### Biaxial strain in the (110) plane needed for a chosen volume per atom in HgTe (zinc blende)

We look for the biaxial strain in the (110) plane at which HgTe (zinc blende) has a volume per atom of 34.85 Å³, within 0.03 Å³. The runs use PBEsol in the unnamed code. Calculations exist for 0, +0.5, +1 and +1.5 % and for no other settings.

The first run, at 0 %, gives 34.50 Å³. So far the result is too low. We know that stretching a crystal usually gives it more volume. This points to +1 %, which gives 34.86 Å³. This is within the tolerance, so the search ends.